**Search among crystals that contain sulfur for a target Young's modulus**

We search 10 crystals that contain sulfur for a Young's modulus of 136.5 GPa within 4.0 GPa. The Young's modulus of each candidate is calculated separately with r2SCAN in the unnamed code. We list the volume per atom of the candidates in the table below. The values are taken from earlier calculations.

| candidate | structure | volume per atom (Å³) |
|---|---|---|
| CaSn3S4 | Pm-3m | 24.2 |
| MgS | rock salt | 17.6 |
| Mg5ZnS6 | P4/mmm | 17.4 |
| Lu4SeS3 | Pm-3m | 20.0 |
| Cd4S3O | Pm-3m | 18.6 |
| BaS | rock salt | 33.2 |
| BaTaS3 | P6_3/mmc | 23.7 |
| ZnAg2SnS4 | I-4 | 23.0 |
| MgCd3Se2S2 | P3m1 | 26.4 |
| LiIn2BiS2 | I-4m2 | 27.3 |

Earlier results for crystals that contain sulfur show that those with a larger volume per atom mostly have a lower Young's modulus. This guides the choice among the candidates.

1. The first candidate is BaTaS3, with a Young's modulus of 34.3 GPa.
2. The result is below the target. A smaller volume per atom is chosen next: Mg5ZnS6, with 17.4 Å³, which gives 138.1 GPa.

This crystal meets the target within the tolerance. The search is complete.